Calculations with PBE+D3(BJ) in VASP 6.6.1 are used to find the biaxial strain in the (0001) plane for which InTe (P6_3/mmc) attains a density of 5.78 g/cm³, to within 0.02 g/cm³. The settings considered here are restricted to -3.6, -2.4, -1.2 and 0 %.

The first run, at 0 %, yields 5.68 g/cm³. It is known that stretching a crystal usually lowers its density. With the current value too low, the calculation was therefore repeated at −2.4 %, which yielded 5.88 g/cm³. From a straight line through the two most recent results, the target is expected at about −1.2 %. The run is made at −1.2 %, the nearest available setting, and gives 5.78 g/cm³. With this value, the target of 5.78 g/cm³ is met within the tolerance, so the search was ended after three runs.